I want the biaxial strain in the (001) plane that brings the mean nearest-neighbour distance of TiB (Pnma) to 2.062 Å, within 0.001 Å, and I find it through LDA calculations in GPAW 26.7.0. Runs are possible at -0.5, 0, +0.5 and +1 %, and at no settings outside this list.

My first run is at 0 % and gives 2.052 Å.

At this point the result was too low. It is known that stretching a crystal usually moves its atoms apart, so the next run used +1 % and gave 2.062 Å.

With 2.062 Å at +1 %, the target of 2.062 Å is reached within tolerance after two runs.